### Finding the biaxial strain in the (100) plane that gives HfTi2NbSi4 (Pmmm) a target in-plane stress

This page tracks a search for the biaxial strain in the (100) plane that brings the in-plane stress of HfTi2NbSi4 (Pmmm) to 3.2 GPa within 0.3 GPa, with each run done in VASP 6.6.1 at the PBEsol level. The calculations can only be carried out at -1.6, -0.8, +0.8 and +1.6 %, so the answer has to come from among these settings.

The search begins at +0.8 %, where the value is 1.7 GPa. Our current value is too low. Physics points the way here: more stretching needs more tensile stress. Following that, we moved to +1.6 % and obtained 3.2 GPa. This lies within the tolerance of the target, so the search ends here, after two runs.